We look for the pressure that brings the lattice parameter a of Ti (fcc) to 4.0171 Å, allowing a tolerance of 0.0060 Å. The calculations use PBE in VASP 6.6.1. Calculations are available only at 0, 4, 8 and 12 GPa, so the answer has to be one of these settings.

We begin at 12 GPa and obtain 3.9831 Å.

The value so far is too low. Since pressure usually shortens the lattice parameters, the next setting to try is 8 GPa, which gives 4.0208 Å. This lies within the tolerance, so 4.0171 Å counts as reached after two runs in total.